To find a band gap of 2.439 eV within 0.100 eV among 10 crystals of space group I-42m, the candidates are calculated one by one with r2SCAN in the unnamed plane-wave code. The mean atomic mass of each candidate is already known and is listed below.

| candidate | mean atomic mass (u) |
|---|---|
| GaTlCu2S4 | 66.2 |
| Ga4GeSb2Te | 90.3 |
| Cu2HgPbTe4 | 130.7 |
| BaCaTi2O6 | 36.9 |
| Be2GaCuS4 | 34.9 |
| Mg2InCuS4 | 44.4 |
| HfCo4Ge6 | 77.3 |
| SrZrAl2O6 | 32.9 |
| SrHfAl2O6 | 41.6 |
| SrTiAl2O6 | 28.5 |

Among crystals of space group I-42m, a higher mean atomic mass mostly goes with a smaller value of band gap, according to earlier results. The search makes use of this.

Starting with SrZrAl2O6, the band gap is found to be 3.275 eV. The result lies above the target. The search therefore moves to Mg2InCuS4, whose mean atomic mass is higher at 44.4 u, and obtains 1.528 eV. A straight line through the last two results places the target at a mean atomic mass of about 38.4 u. Of the remaining candidates, BaCaTi2O6 comes closest with 36.9 u, and it gives 2.381 eV. The crystal therefore meets the requirement, and no further candidate is examined.